Which of 15 crystals of three elements has a maximum zone-centre phonon frequency without LO shift of 620.97 cm⁻¹, within 20.00 cm⁻¹? We calculate the maximum zone-centre phonon frequency without LO shift with SevenNet-l3i5 in SevenNet, one candidate at a time. Earlier calculations give the volume per atom of each candidate, as the following table lists.

```
candidate     structure  volume per atom (Å³)
TiMoC               R3m                 12.68
ZrNiO3              R3c                 11.72
HfCoSi     half-Heusler                 16.20
ZrSO              P2_13                 15.99
Nb5C2N3            R-3m                 11.22
HfV3O8             Pmmm                 10.92
Ga2PtRh          P4/mmm                 14.83
LiBiO3             R-3c                 12.58
CrCuF4             Cmmm                 13.18
Co3Ni2Pd          P-3m1                 11.71
ZrTiN              Cmmm                 14.36
NbVO4              Pmmm                 11.65
W2MoN3            P-6m2                 10.40
Mg2PBr             P3m1                 23.12
NbCrN2             R-3m                  9.69
```

To choose among the candidates, the search uses what earlier results show for crystals of three elements, namely that a larger volume per atom mostly comes with a lower maximum zone-centre phonon frequency without LO shift.

1. A first calculation for NbVO4 yields 712.59 cm⁻¹.
2. The result lies above the target. We therefore turn to CrCuF4, whose volume per atom of 13.18 Å³ is larger, and obtain 473.05 cm⁻¹.
3. From a straight line through the last two results, the target corresponds to a volume per atom of about 12.24 Å³. Of the crystals left, LiBiO3 (12.58 Å³) fits best and returns 602.78 cm⁻¹.

The crystal thus fulfils the condition, and the search ends after three runs.